The transverse speed of sound is calculated with PET-OMat-S in UPET for one candidate at a time, until one of 12 crystals that contain scandium gives 5.2 km/s within 0.1 km/s.

Each candidate is listed below together with its known mean atomic mass.

| candidate | mean atomic mass (u) |
|---|---|
| Y2Sc2InN5 (R-3m) | 45 |
| ScTlS2 (R-3m) | 78 |
| Y3Sc2InN6 (P3m1) | 46 |
| Sc2InN3 (P-3m1) | 41 |
| LuScOs4 (P6_3mc) | 163 |
| Sc4AlN5 (R-3m) | 28 |
| LaScO3 (P-6m2) | 46 |
| ScAlAs2 (R3m) | 55 |
| ScPd3 (Cu3Au type) | 91 |
| YSc4AlN6 (Cm) | 32 |
| YSc2AlN4 (Pmmm) | 33 |
| ScVSi4 (F222) | 35 |

Earlier results for crystals that contain scandium show that those with a higher mean atomic mass mostly have a lower transverse speed of sound. This is used to guide the choice of candidates. For LuScOs4, the first candidate, the transverse speed of sound comes out as 2.0 km/s. Since the value is too low, ScTlS2 is calculated next for its lower mean atomic mass of 78 u. The result is 2.3 km/s. The result is too low. Sc4AlN5, whose mean atomic mass is lower at 28 u, follows and gives 5.7 km/s. From a straight line through the two latest results, a mean atomic mass of about 35 u is expected. Of the remaining crystals, ScVSi4 (35 u) is nearest, giving 4.7 km/s. This is too low, so a crystal with a lower mean atomic mass is taken next: YSc4AlN6, with 32 u. It gives 5.2 km/s. With five runs made in total, this crystal is identified as the one sought.